The question is which of 8 crystals of two elements has a minimum direct gap of 4.6 eV, within 0.1 eV. The minimum direct gap is calculated with r2SCAN+SOC in the unnamed plane-wave code, one candidate at a time. The calculations used structures relaxed earlier with PBE.

For each candidate, the mean atomic mass is already known. It is given below.

```
candidate	mean atomic mass (u)
AlN (wurtzite)	20
SiGe3 (Cm)	61
Si3Ge13 (P3m1)	64
TlBr (rock salt)	142
B6As (R-3m)	20
RuSi (P2_13)	65
GaN (wurtzite)	42
FeSi (P2_13)	42
```

For crystals of two elements, earlier results link the mean atomic mass to the minimum direct gap. A higher mean atomic mass mostly means a smaller minimum direct gap. Candidates are chosen accordingly. The first calculation is for RuSi. The result is 0.3 eV. The result falls short. The search moves to a lower mean atomic mass. The candidate is AlN, at 20 u. The result is 4.7 eV. The condition is fulfilled by this crystal. No further candidates are examined.